The aim is to determine at which strain along [110] under uniaxial stress the volume per atom of Ge3Sn (P-4m2) reaches 25.528 Å³, within 0.020 Å³. This is addressed with calculations at the PET-OMAD-S level in UPET 0.3.1. Calculations are available only at -2.4, -1.2, 0, +1.2 and +2.4 %.

The first run, at 0 %, gives 25.628 Å³. So far the result is too high. It is known that stretching a crystal usually gives it more volume. The search therefore moves to -2.4 %, and the result there is 25.430 Å³. A linear estimate from the last two runs places the target at about -1.2 %. The run is made at -1.2 %, the nearest available setting, and gives 25.527 Å³. The result meets the target of 25.528 Å³ within the tolerance, so the search stops after three runs.